Calculations with PET-MAD-S 1.6, run in UPET, were set up to find the share of Hf replaced by Zr at which the lattice parameter c of Hf6CN5 (C2/m) reached 6.447 Å, give or take 0.005 Å. Only a fixed set of settings was available for the simulations: 0, 16.7, 66.7, 83.3 and 100 %.

A first calculation at 66.7 % yielded 6.512 Å. The first value was too high. Without knowing which way to move, we ran a second calculation at 100 %, which gave 6.541 Å. The change was in the wrong direction, so 16.7 % was tried next and gave 6.466 Å. Since the last step had not gone far enough, a run at 0 % followed. It gave 6.450 Å. The value was within the tolerance of the target, which ended the search after four runs.